# Target transverse strain for KSi2BO6 (P2_12_12_1) through adjustment of the strain along [001] under uniaxial stress

The target is a transverse strain of 0.6 % for KSi2BO6 (P2_12_12_1), with a tolerance of 0.1 %. We vary the strain along [001] under uniaxial stress and calculate each setting with r2SCAN in the unnamed code. For this question the available settings are -3, -1.5, +1.5 and +3 %. Intermediate values cannot be run.

At -1.5 %, the first calculation gives 0.3 %. The result so far is too low, and a crystal that is stretched in one direction usually shrinks across it. On that basis the search continues with -3 %, which returns 0.6 %. This is within the tolerance, so the search ends here.